Task: find which of 10 crystals of space group F-43m that contain oxygen has a formation energy of -3.0299 eV/atom, within 0.0700 eV/atom. Formation energy calculated one candidate at a time with r2SCAN in GPAW 26.7.0.

Candidates with their mean nearest-neighbour distance, as calculated before:

```
candidate	mean nearest-neighbour distance (Å)
NaYCo4O8	1.954
SnSiO4	1.663
SrCaZrHfO6	2.225
NaLaHfTiO6	2.126
BaCaCoWO6	2.113
NaLuCo4O8	1.948
BaSrHfTiO6	2.165
NaLaCo4O8	1.976
TiSiO4	1.655
BaSrHfGeO6	2.117
```

Among crystals of space group F-43m that contain oxygen, those with a larger mean nearest-neighbour distance have mostly had a lower formation energy in earlier results, so the search uses mean nearest-neighbour distance as a guide. Start with BaSrHfTiO6: -3.5043 eV/atom. To bring the result up, NaLaCo4O8 is calculated next, with a smaller mean nearest-neighbour distance of 1.976 Å. It gives -1.7067 eV/atom. A line through the last two points gives mean nearest-neighbour distance near 2.115 Å. BaSrHfGeO6, at 2.117 Å, is nearest. Result -3.0359 eV/atom. Accepted as the crystal looked for. Total: three runs.